Searching among crystals that contain gallium for a given bulk modulus

The task is to find, among 11 crystals that contain gallium, a crystal whose bulk modulus is 73.69 GPa, with a tolerance of 6.00 GPa. Each candidate is calculated in turn using SevenNet-0 in SevenNet. Previous calculations provide the mean nearest-neighbour distance of each candidate, and the table below gathers them together.

| candidate | structure | mean nearest-neighbour distance (Å) |
|---|---|---|
| AlGa5As5P | P3m1 | 2.456 |
| LaGaIn | P-6m2 | 2.947 |
| Al3GaS6 | Cm | 2.308 |
| ScAlGaInO6 | Cm | 1.916 |
| Al3GaAs2P2 | Pm | 2.403 |
| Ti6GaBSb | P-6 | 2.550 |
| Al2GaN3 | P3m1 | 1.915 |
| AlGa3In4N8 | Pm | 2.014 |
| ScGa3N4 | Pm-3m | 2.177 |
| Zr3Ga | Cu3Au type | 3.084 |
| Al3GaSe6 | Cm | 2.462 |

Since earlier results for crystals that contain gallium show the bulk modulus mostly to be lower when the mean nearest-neighbour distance is larger, the candidates are chosen with this in mind.

1. Starting with LaGaIn, we obtain a bulk modulus of 47.91 GPa.
2. Since the value falls short of the target, the next candidate should have a smaller mean nearest-neighbour distance. This is Al3GaSe6, at 2.462 Å, which yields 53.05 GPa.
3. As the result lies below the target, the next choice is Al3GaS6, with a smaller mean nearest-neighbour distance of 2.308 Å. It gives 73.30 GPa.

Since this agrees with 73.69 GPa, the crystal sought has been found, after three runs.